# Matching a set shear modulus within a group of crystals that contain nitrogen

Calculations with PET-MAD-S 1.6 in UPET 0.3.1 search 11 crystals that contain nitrogen for a shear modulus of 140 GPa, within 5 GPa. One candidate is calculated at a time.

Earlier calculations provide the formation energy of all candidates. They are collected in the table below.

<table>
<tr><th>candidate</th><th>structure</th><th>formation energy (eV/atom)</th></tr>
<tr><td>Y4GaN5</td><td>R-3m</td><td>-1.5908</td></tr>
<tr><td>HfSi3Ge2N8</td><td>Cm</td><td>-0.7400</td></tr>
<tr><td>Al2B4P5N</td><td>Cm</td><td>-0.4530</td></tr>
<tr><td>HfTi2CN2</td><td>C2/m</td><td>-1.7089</td></tr>
<tr><td>Sn3N4</td><td>P31c</td><td>0.2001</td></tr>
<tr><td>BeInN</td><td>P2_1/c</td><td>-0.4718</td></tr>
<tr><td>ZrHf3CN3</td><td>Pmm2</td><td>-1.7691</td></tr>
<tr><td>NbMo2N3</td><td>P6_322</td><td>-0.7417</td></tr>
<tr><td>Al4In2As5N</td><td>P3m1</td><td>-0.4611</td></tr>
<tr><td>AlB2PN2</td><td>I-4m2</td><td>-0.7088</td></tr>
<tr><td>YScAl2N4</td><td>P2/m</td><td>-1.6227</td></tr>
</table>

The search was guided by earlier results for crystals that contain nitrogen. In these, the shear modulus is mostly lower where the formation energy is higher.

First, HfTi2CN2 is tried. It gives a shear modulus of 161 GPa. This exceeds the target. Y4GaN5 is chosen next, since its formation energy of -1.5908 eV/atom is higher. The result is 84 GPa. This is too low. A crystal with a lower formation energy is next. This is YScAl2N4, with a formation energy of -1.6227 eV/atom. It gives 137 GPa. This crystal is therefore the one sought.